# Finding the biaxial strain in its plane that gives LaYGeI2 (single layer) the wanted band gap

Question: at which biaxial strain in its plane does LaYGeI2 (single layer) reach a band gap of 0.35 eV, to within 0.01 eV? The answer comes from PBE calculations run in VASP 6.6.1. Keep in mind that results exist only at -1.5, -0.75, 0, +0.75 and +1.5 %.

The search begins at -0.75 %, with a result of 0.29 eV. This is too low. A single run can't tell us which way to move, so the next run is at +0.75 %, giving 0.40 eV.

The last two points, joined by a straight line, hit the target at about +0.07 %. At 0 %, the nearest setting on offer, the result is 0.35 eV. This lands within the tolerance around the target of 0.35 eV, so no further runs are needed.

All runs mentioned so far are collected below, in the order they were carried out.

```
strain (%)  band gap (eV)
-0.75                0.29
0.75                 0.40
0                    0.35
```